Electron affinity across films with (11-20) faces: locating a target value

The question is which of 8 films with (11-20) faces has an electron affinity of 2.3 eV, within 0.1 eV. The electron affinity is calculated with vdW-DF-cx in SIESTA, one candidate at a time. Before these calculations, the geometries were relaxed with r2SCAN. Values of the band gap, known from earlier calculations, are given for each candidate in the table below.

```
candidate	crystal structure	film	band gap (eV)
MgZnSeS(11-20)	R3m	4.0 Å	3.37
Al4SbAs2P(11-20)	P3m1	4.1 Å	1.88
GaInP2(11-20)	P3m1	6.0 Å	1.10
SiGeSn(11-20)	P3m1	6.2 Å, H-capped	1.42
InP(11-20)	wurtzite	8.4 Å	1.59
GaBN2(11-20)	P3m1	7.2 Å	2.07
ScAl3N4(11-20)	P3m1	8.0 Å	2.54
Al2GaIn2As5(11-20)	R3m	4.1 Å	1.83
```

Among films with (11-20) faces, a larger band gap mostly goes with a smaller electron affinity, according to earlier results. The search uses this trend to pick the next candidate. First, SiGeSn(11-20) is calculated, giving an electron affinity of 3.2 eV. Since the result exceeds the target, the next choice is ScAl3N4(11-20), whose band gap of 2.54 eV is larger. It yields 2.3 eV. This is the crystal that matches 2.3 eV, found after two runs.